Using PET-OMAD-S as run in UPET 0.3.1, calculations are performed for CrSi (P2_13) at several values of the biaxial strain in the (001) plane until its volume per atom lies within 0.020 Å³ of 12.135 Å³. For this question, the available settings are 0, +1, +2 and +3 %. Runs at any setting in between cannot be made.

The first calculation, at 0 %, gives 11.739 Å³. Stretching a crystal usually gives it more volume, as is known from physics. With the current value too low, this fixes the side on which the next setting lies, and +1 % was therefore run. Its result was 11.872 Å³. A straight line through the last two results reaches the target at about +3.0 %. The nearest available setting is +3 %, which gives 12.148 Å³. This is within the tolerance, and the search ends here after three runs.